The candidates are 10 crystals of three elements, and the target is a mean nearest-neighbour distance of 2.4691 Å, within 0.0200 Å. Calculations with PBE+D3(BJ) in VASP treat them one at a time. Each candidate comes with a known mean atomic mass, listed here.

| candidate | structure | mean atomic mass (u) |
|---|---|---|
| NbFeS4 | P-6m2 | 46.17 |
| Ge3Se2S4 | P-3m1 | 56.01 |
| TaSnTe4 | P3m1 | 135.01 |
| GaSBr | Pmmn | 60.56 |
| B2SbN3 | P-6m2 | 30.90 |
| InAg2Sn | P2/m | 112.32 |
| W2Te3Se | Pm | 138.24 |
| VSnSe4 | C2/m | 80.92 |
| InTlSe3 | R3m | 111.22 |
| SnPbSb2 | R3m | 142.36 |

Within crystals of three elements, those with a higher mean atomic mass have mostly shown a larger mean nearest-neighbour distance in earlier results, and the selection follows this rule.

The search opens with W2Te3Se, at 2.6741 Å.

The value is too high, which points to a lower mean atomic mass. The next candidate, InAg2Sn at 112.32 u, gives 2.9473 Å.

Against the rule of thumb, the value for InAg2Sn is further from the target than before. The mean atomic mass is therefore not all that counts, and further candidates follow. With the result above the target, the search moves to a lower mean atomic mass and takes Ge3Se2S4 (56.01 u), which gives 2.4571 Å.

This crystal is the one sought, which ends the search after three runs.